This search determined the strain along [1-100] under uniaxial stress at which the transverse strain of WMoS4 (P-6m2) equalled 0.28 % within 0.04 %, using PBE+D3(BJ) in VASP. At no setting other than -2, -1, +1 and +2 % was a run possible.

At +2 %, the starting point, the result was -0.34 %. The result up to this point was too low. Because a crystal that is stretched in one direction usually shrinks across it, the setting was changed to +1 %. This gave -0.17 %. A linear estimate from the last two runs gave about -1.6 %, and the calculation was therefore made at -2 %, the nearest setting, yielding 0.36 %. With the target between the values found at -2 % and +1 %, a run at -1 %, within that range, followed and gave 0.18 %. -2 % and -1 % were neighbouring settings, and the target of 0.28 % lay between their results, but neither result was within the tolerance. The closer one came from -2 %, with 0.36 %. A straight line between the two results reached 0.28 % at about -1.6 %.

The runs described above are listed below in the order in which they were made.

| strain (%) | transverse strain (%) |
|---|---|
| 2 | -0.34 |
| 1 | -0.17 |
| -2 | 0.36 |
| -1 | 0.18 |